Calculations with PBE in Quantum ESPRESSO were used to find the strain along [1-100] under uniaxial stress that brought the uniaxial stress of TiMoCN (P3m1) to 2.41 GPa, within 0.50 GPa. We could run the calculations at -1, -0.5, +0.5 and +1 %, and at no other settings.

Started at +1 %. Result: 4.51 GPa. Result too high. Because more stretching needs more tensile stress, the search moved to -0.5 %, which returned -2.33 GPa. A linear estimate placed the target at about +0.54 %. The run was made at +0.5 % instead, as the nearest possible setting, and gave 2.29 GPa. This result was close enough to the target of 2.41 GPa, within the tolerance, and the search was finished.